To find the share of Zr replaced by V that gives ZrC (rock salt) a volume per atom of 8.6 Å³ (within 0.2 Å³), I ran VASP with PBEsol at several settings. The calculations can only be done at 0, 33.3, 66.7 and 100 %, so those are the values to pick from.

At 0 %, the result was 12.7 Å³. My first run was at an end of the range. The value came out too high. That leaves settings on one side only, so I moved to 33.3 %. It gives 11.4 Å³. That went the right way, but not far enough. Next was 66.7 %, further on. It gave 10.1 Å³. Right direction, not far enough. I moved on to 100 %, and got 8.7 Å³. So 100 % does it, with 8.7 Å³. In total I needed four runs.